We have 9 crystals of three elements and want one with a refractive index at 589 nm with excitons of 2.25, give or take 0.02. The refractive index at 589 nm with excitons is calculated with HSE06+BSE, using VASP, for one crystal at a time. Before these calculations, the structures had been relaxed with r2SCAN+D3(BJ), which is not the method used for the values here.

To guide the search we use the mean atomic mass, already known for each candidate and listed below.

| candidate | structure | mean atomic mass (u) |
|---|---|---|
| InH2N | P3m1 | 33 |
| LiC2N3 | Cmcm | 12 |
| ZnH6C2 | P2_1/c | 11 |
| AgC2N3 | Cmcm | 29 |
| AlH2N | P3m1 | 11 |
| GaH2N | P3m1 | 21 |
| AuC2N3 | Cmcm | 44 |
| ZrMo2O8 | C2/m | 37 |
| CuC2N3 | Cmcm | 22 |

The search is guided by a trend seen in earlier results for crystals of three elements, where a higher mean atomic mass mostly goes with a higher refractive index at 589 nm with excitons.

The search starts at AuC2N3, and the refractive index at 589 nm with excitons we obtain is 2.55. Too high. We therefore choose InH2N, with a lower mean atomic mass of 33 u, and obtain 2.26. This crystal is the one we were looking for, since its result lies within the tolerance of the target.